Among 12 chlorine-doped crystals, a crystal with a change in volume per atom of 4.656 %, to within 0.300 %, was sought. Candidates were calculated one after another with PBEsol, using VASP. The following table records the distance to the site's neighbours of the candidates, taken from calculations made earlier.

| candidate | crystal structure | defect | mean distance to neighbours (Å) |
|---|---|---|---|
| ZrTiCN | P4mm | Cl-doped, cell of 32 atoms | 2.448 |
| Hg4Te3S | P-43m | Cl-doped, cell of 32 atoms | 2.929 |
| ZrHf2NbN4 | Cmmm | Cl-doped, cell of 32 atoms | 2.481 |
| LiTiO2 | R-3m | Cl-doped, cell of 28 atoms | 2.286 |
| LiBO2 | P2_1/c | Cl-doped, cell of 32 atoms | 1.898 |
| CoSbS | P2_13 | Cl-doped, cell of 24 atoms | 2.446 |
| Ta2Se8I | I422 | Cl-doped, cell of 44 atoms | 3.078 |
| Be4TeO7 | F-43m | Cl-doped, cell of 48 atoms | 1.972 |
| Sn3Te2Se | P-3m1 | Cl-doped, cell of 24 atoms | 3.062 |
| Bi2SO2 | I4/mmm | Cl-doped, cell of 25 atoms | 2.737 |
| SrBi2O6 | P-31m | Cl-doped, cell of 27 atoms | 2.703 |
| Ta4NbC5 | R-3m | Cl-doped, cell of 40 atoms | 2.498 |

Earlier results for chlorine-doped crystals showed that those with a larger distance to the site's neighbours mostly had a smaller change in volume per atom, and this guided the choice of candidates.

The first calculation, for Cl-doped Ta2Se8I, yielded -1.135 %. Being too low, the result led to the choice of Cl-doped LiTiO2, a crystal with a smaller distance to the site's neighbours of 2.286 Å, which yielded 4.521 %. This crystal matched the target of 4.656 %, and the search ended after two runs.